We determine the pressure at which the volume per atom of SrFe2As2 (I4/mmm) reaches 17.5 Å³ to within 0.1 Å³, using r2SCAN calculations performed with VASP 6.6.1. Runs could be performed exclusively at 0, 2.5, 5 and 10 GPa, and no intermediate settings were considered.

The first run, at 0 GPa, gives 18.0 Å³.

The current value is too high. As pressure lowers the volume per atom, the appropriate next setting is 5 GPa, for which the calculation returned 17.0 Å³.

A linear estimate from the last two runs gives about 2.5 GPa. The nearest setting that can be used is 2.5 GPa, yielding 17.5 Å³.

This value lies within the tolerance, and the search therefore ends after three runs.